## Searching among crystals that contain silicon for a chosen elastic constant C12

Which of these 9 crystals that contain silicon has an elastic constant C12 of 45 GPa, within 5 GPa? To find out, we calculate the elastic constant C12 candidate by candidate, with PBE in VASP 6.6.1.

The following table gives the volume per atom for each candidate, as obtained in earlier calculations.

| candidate | volume per atom (Å³) |
|---|---|
| ZrSi5C6 (P31m) | 11.3 |
| TaNbSi (P3m1) | 17.7 |
| ZrPtRuSi2 (I-4m2) | 15.8 |
| SrAlCdSi2 (P3m1) | 24.3 |
| Si3Ge (P3m1) | 21.1 |
| CsRbSiF6 (F-43m) | 19.4 |
| Si3N4 (Fd-3m) | 8.4 |
| Rb2PtSi2 (P-3m1) | 41.9 |
| ZrSiS (P4/nmm) | 17.1 |

To choose among the candidates, we use a trend seen in earlier results for crystals that contain silicon: those with a larger volume per atom mostly show a lower elastic constant C12.

Our starting candidate is ZrPtRuSi2. Its elastic constant C12 turns out to be 141 GPa.

Since the value is too high, the next candidate should have a larger volume per atom. We take Si3Ge, with 21.1 Å³, which gives 44 GPa.

This crystal is the one we were looking for, so the search ends here.